Here the search runs over crystals, not settings: 11 crystals that contain antimony, each calculated in turn with r2SCAN in VASP 6.6.1, until one has a minimum optical phonon frequency of 47.52 cm⁻¹ within 4.00 cm⁻¹.

Here is the bulk modulus of each candidate, as found in earlier calculations.

| candidate | structure | bulk modulus (GPa) |
|---|---|---|
| GaAlSb2 | R3m | 55 |
| Al4SbAs2P | P-42m | 73 |
| GaB2SbAs2 | P3m1 | 97 |
| InNiSb | half-Heusler | 95 |
| TaFeSb | half-Heusler | 190 |
| CaCd2Sb2 | P-3m1 | 45 |
| InAlSb2 | P3m1 | 49 |
| In2SbAs | Pmn2_1 | 49 |
| IrSbTe | P2_13 | 134 |
| Ga4SbAs2P | P-42m | 70 |
| KSnSb | P6_3mc | 24 |

Among crystals that contain antimony, a higher bulk modulus mostly goes with a higher minimum optical phonon frequency, according to earlier results. This helps us choose.

Starting with In2SbAs, we get a minimum optical phonon frequency of 40.04 cm⁻¹. Too low. We pick a crystal with a higher bulk modulus, GaAlSb2 (55 GPa), and get 46.36 cm⁻¹. That matches 47.52 cm⁻¹ closely enough, and we have found our crystal.